Exercise: at which pressure does the lattice parameter c of Zr8Mo4CN3 (P-3m1) reach 28.0297 Å, within 0.0400 Å? We answer this with PET-OMAD-S calculations in UPET. Consider only 0, 4, 8 and 16 GPa, since runs at any other setting are not possible here.

At 0 GPa, the calculation yields 28.8467 Å. With the value too high, the next setting is chosen on the side indicated by the fact that pressure usually shortens the lattice parameters. This is 8 GPa, and the result is 28.3734 Å. From the last two runs, a linear estimate gives 13.8 GPa. The run at the nearest setting, 16 GPa, yields 28.0295 Å. The tolerance is satisfied, and the search is complete.